**Search among crystals of 5 elements for a given minimum direct gap**

For 9 crystals of 5 elements, the aim is to find one with a minimum direct gap of 0.47 eV (tolerance 0.10 eV). The minimum direct gap was obtained one candidate at a time, using vdW-DF-C09 in SIESTA 5.4.2. The crystal structures had been relaxed beforehand with PBEsol, a different method from the one used here. The mean atomic mass is already known for every candidate and is listed below.

| candidate | mean atomic mass (u) |
|---|---|
| KLaHfSnO6 (P4mm) | 57.1 |
| K2SnPbIBr5 (Pmmm) | 93.1 |
| Ag2H6SeSO10 (P1) | 24.6 |
| Rb2SnPbIBr5 (Pmmm) | 102.3 |
| SrZrSnPbO6 (I-4) | 60.1 |
| Tl2SnPbIBr5 (Pmmm) | 126.1 |
| Ca2MgP2H4O10 (P-1) | 17.4 |
| Y2ScAlGaN5 (Cm) | 39.0 |
| Cs2SnPbIBr5 (Pmmm) | 111.8 |

Earlier results for crystals of 5 elements indicate that those with a higher mean atomic mass mostly have a smaller minimum direct gap, and the choice was guided by this.

The search begins with Cs2SnPbIBr5. Its minimum direct gap comes out as 0.71 eV. To bring the result down, Tl2SnPbIBr5 was tried, having a higher mean atomic mass of 126.1 u. It gives 0.53 eV. The result lies within tolerance, so this is the crystal being searched for.